Which of 14 crystals of space group P-4m2 that contain sulfur has a linear thermal expansion coefficient at 300 K of 3.42 ×10⁻⁶/K, within 0.20 ×10⁻⁶/K? Linear thermal expansion coefficient at 300 K is calculated one candidate at a time with PET-OMAD-S in UPET. The table gives the shear modulus of each candidate, taken from earlier calculations.

| candidate | shear modulus (GPa) |
|---|---|
| Zn4Se3S | 29.66 |
| Zn2SeS | 30.65 |
| ZnCd3S4 | 19.95 |
| Zn2SO | 35.70 |
| Hf2SiGeS2 | 80.44 |
| Be2SeS | 56.66 |
| ZnBeS2 | 45.75 |
| Cd3HgS4 | 16.14 |
| MgZnS2 | 23.00 |
| Cd4Se3S | 14.98 |
| MgHgS2 | 15.99 |
| Cd2SeS | 14.99 |
| Be2TeS | 49.36 |
| ZnCd2HgS4 | 19.62 |

In earlier results for crystals of space group P-4m2 that contain sulfur, the linear thermal expansion coefficient at 300 K is mostly larger when the shear modulus is higher. This is used to pick candidates.

MgZnS2 first: 5.00 ×10⁻⁶/K.

This is too high, so a crystal with a lower shear modulus is taken next: Cd4Se3S, whose shear modulus is 14.98 GPa. It gives 3.52 ×10⁻⁶/K.

This crystal meets the target of 3.42 ×10⁻⁶/K within tolerance. Search ends.